Target: a defect formation energy of 3.2 eV within 0.1 eV, among 11 carbon interstitials. Each candidate was calculated individually with MACE-MPA-0 using MACE. The table below lists the maximum shift of a host atom of each candidate as known from earlier calculations.

| candidate | crystal structure | defect | max. shift of a host atom (Å) |
|---|---|---|---|
| Al7Ni | I4/mmm | C interstitial, cell of 33 atoms | 0.104 |
| Sb | R-3m | C interstitial, cell of 33 atoms | 0.626 |
| CoNi2S4 | spinel | C interstitial, cell of 29 atoms | 1.232 |
| Mo2N | P6_3/mmc | C interstitial, cell of 25 atoms | 0.074 |
| ZnCdC2O6 | R-3 | C interstitial, cell of 41 atoms | 0.927 |
| Cd | hcp | C interstitial, cell of 37 atoms | 0.224 |
| HfTiSi2Ge2 | F222 | C interstitial, cell of 37 atoms | 0.352 |
| Ti3CN2 | P-3m1 | C interstitial, cell of 25 atoms | 0.616 |
| TaAl10Cu | R-3 | C interstitial, cell of 37 atoms | 0.124 |
| ZrHf4N5 | R-3m | C interstitial, cell of 31 atoms | 1.208 |
| WP | WC type | C interstitial, cell of 37 atoms | 0.144 |

The choice of candidates relied on earlier results for carbon interstitials, in which the defect formation energy is mostly higher where the maximum shift of a host atom is larger.

The first candidate is the C interstitial in Cd, with a defect formation energy of 3.4 eV. To lower the result, a candidate with a smaller maximum shift of a host atom was selected: the C interstitial in TaAl10Cu, with 0.124 Å. It gives 0.9 eV. Linear estimate: a maximum shift of a host atom of about 0.216 Å. Nearest remaining candidate: the C interstitial in WP, with 0.144 Å. Result: 3.3 eV. The target is met by the C interstitial in WP, which gives 3.3 eV. The search took three runs.